# Searching crystals that contain sulfur for a given band gap

Among 10 crystals that contain sulfur I want to find one with a band gap of 2.67 eV, within 0.10 eV. The band gap is computed with LDA in VASP 6.6.1 for one candidate after another. The crystal structures had been relaxed beforehand with a different method, r2SCAN.

I already know the mean atomic mass of all candidates. Here it is:

| candidate | structure | mean atomic mass (u) |
|---|---|---|
| Hg2SeS | P3m1 | 128 |
| LiIn2BiS2 | I-4m2 | 85 |
| WSnS4 | Imma | 72 |
| Ge4TeS3 | R-3m | 64 |
| In2TeS | Fmmm | 97 |
| ZnIn2S4 | Ama2 | 60 |
| KCSN | Pbcm | 24 |
| MgNb2S4 | Pnnm | 48 |
| Ca3SiS | P3m1 | 36 |
| Mg2SeS | P3m1 | 40 |

For crystals that contain sulfur, I know from earlier results that the band gap mostly falls as the mean atomic mass rises. Where I need a smaller band gap, I pick a candidate whose mean atomic mass is higher.

For LiIn2BiS2, the first candidate, I find 0.00 eV.

Since the value lies below the target, I choose a crystal with a lower mean atomic mass. This is KCSN (24 u), which gives 3.89 eV.

A linear estimate from the last two runs gives a mean atomic mass of about 43 u. The closest candidate still available is Mg2SeS, at 40 u, and it comes out at 2.64 eV.

The result lies within the tolerance of the target, which makes this the crystal I wanted.